## Finding the strain along [100] under uniaxial stress that gives SiGeSn (Imm2) a target density

At which strain along [100] under uniaxial stress does the density of SiGeSn (Imm2) come to 4.71 g/cm³, within 0.01 g/cm³? Calculations with r2SCAN in VASP answer this. The data set covers 0, +1, +2 and +3 % and no intermediate settings.

The first run, at 0 %, gives 4.76 g/cm³. The value so far is too high. Since stretching a crystal usually lowers its density, the next run uses +2 %, which gives 4.70 g/cm³. That result is close enough to 4.71 g/cm³, and the search stops after two runs. The value of 4.71 g/cm³ itself would fall at about +1.67 %, by interpolation between the runs.